We want to find the pressure at which ZnSnSeS (P-6m2) attains a lattice parameter a of 3.79 Å, to within 0.01 Å. This is done with a series of calculations using rev-vdW-DF2 in VASP. In answering it, we can draw only on calculations at 0, 1, 2 and 4 GPa, the settings at which runs are possible.

A first calculation at 0 GPa returns 3.88 Å. The result up to this point is too high. It is known that pressure usually shortens the lattice parameters, so the setting has to be shifted accordingly, and with 1 GPa the calculation gives 3.86 Å. From the last two points, a straight line hits the target at about 4.5 GPa. Running at 4 GPa, as close as the settings allow, yields 3.79 Å. That is within the tolerance around the target of 3.79 Å, which brings the search to an end.